Screening films that contain lead for a specified band gap

To find a crystal with a band gap of 2.98 eV, within 0.10 eV, among 12 films that contain lead, the candidates are calculated successively with WC in SIESTA. The mean nearest-neighbour distance of each candidate is known from earlier calculations and is listed below.

| candidate | crystal structure | film | mean nearest-neighbour distance (Å) |
|---|---|---|---|
| Sr2PbSe3(001) | – | 9 Å, Sr at the surface | 3.04 |
| SnPbSeS(11-20) | R3m | 8.4 Å | 2.73 |
| Mg6CdPb(0001) | – | 10 Å, Pb at the surface | 3.09 |
| PbSe(001) | – | 9 Å, Pb at the surface | 2.99 |
| LiMgPb2(100) | – | 11 Å, Li at the surface | 3.09 |
| MgPb(100) | – | 11 Å, Mg at the surface | 3.16 |
| MgInPb2(100) | – | 11 Å, In at the surface | 3.18 |
| Cd4PbS5(010) | C2/m | 7.8 Å | 2.56 |
| SnPbTeS(11-20) | R3m | 6.5 Å | 2.76 |
| WPbO4(001) | I4_1/a | 8.9 Å | 1.92 |
| PbCO3(010) | Pnma | 7.7 Å | 1.53 |
| PbS(001) | rock salt | 18.0 Å | 2.83 |

The choice is guided by a trend in earlier results for films that contain lead: those with a larger mean nearest-neighbour distance mostly show a smaller band gap.

The first candidate is MgPb(100), for which the band gap comes out as 0.00 eV.

This result is too low, so a crystal with a smaller mean nearest-neighbour distance is taken next: WPbO4(001), with a mean nearest-neighbour distance of 1.92 Å. It gives 2.96 eV.

With this value, the crystal meets the target of 2.98 eV and the search is complete after two runs.